We searched among 10 crystals of space group Cmcm that contain platinum for one with a formation energy of -0.9144 eV/atom, within 0.0500 eV/atom, calculating the formation energy with PBEsol in the unnamed plane-wave code for one candidate at a time. Earlier calculations provide the volume per atom for each candidate, and these values are collected in the following table.

| candidate | volume per atom (Å³) |
|---|---|
| SrPtS2O | 19.1 |
| Pt2W | 15.0 |
| ThAlPt2 | 19.7 |
| Pd2Pt | 14.7 |
| ScZnPt | 16.7 |
| CaPtO3 | 11.3 |
| FePd6Pt | 14.4 |
| FeCo6Pt | 11.2 |
| FeNi6Pt | 11.2 |
| ThPt | 23.9 |

Since earlier results for crystals of space group Cmcm that contain platinum show that a lower formation energy is mostly found where the volume per atom is larger, the search was directed accordingly.

The first candidate, SrPtS2O, gives a formation energy of -1.0687 eV/atom.

As the value lies below the target, the search continued with ScZnPt, which has a smaller volume per atom of 16.7 Å³ and gives -0.9333 eV/atom.

This candidate is accordingly the crystal in question, which brought the search to an end.